The lattice parameter a of LaScO3 (P3m1) should come to 3.689 Å (tolerance 0.001 Å). The pressure is varied, and each setting is calculated with r2SCAN in VASP. Runs can be done only at 0, 1.5, 3 and 4.5 GPa.

Starting at 0 GPa, the calculation gives 3.697 Å.

Pressure usually shortens the lattice parameters. With the value too high, that points to 1.5 GPa as the next setting. Result: 3.688 Å. Close enough to 3.689 Å. Stopped after two runs.